The minimum direct gap of SnSe2 (CdI2 type) depends on the number of layers. We look for the number of layers that gives 0.838 eV, within 0.010 eV. For this we run PBE+D3(BJ) calculations in VASP. The calculations can be done only at 1, 2, 3 and 5 layers.

A first run at 2 layers gives 0.925 eV. This value is too high. One run does not show which way to go. So we make a second run at 5 layers. It gives 0.834 eV. The value lies within the tolerance. We stop after two runs.